Target: a volume per atom of 24.28 Å³ for MgHgS2 (P-4m2), within 0.03 Å³, set by biaxial strain in the (001) plane. Runs use PBE in Quantum ESPRESSO. Calculations are available only at -3.6, -2.4, -1.2 and 0 %.

A first run at 0 % yields 24.86 Å³.

Because stretching a crystal usually gives it more volume, a value that is too high calls for a move to -1.2 %. That setting gives 24.69 Å³.

The last two runs, joined by a straight line, reach the target at about -4.1 %. The run at -3.6 %, the nearest setting, yields 24.29 Å³.

This meets the target within the tolerance, and no further runs are needed.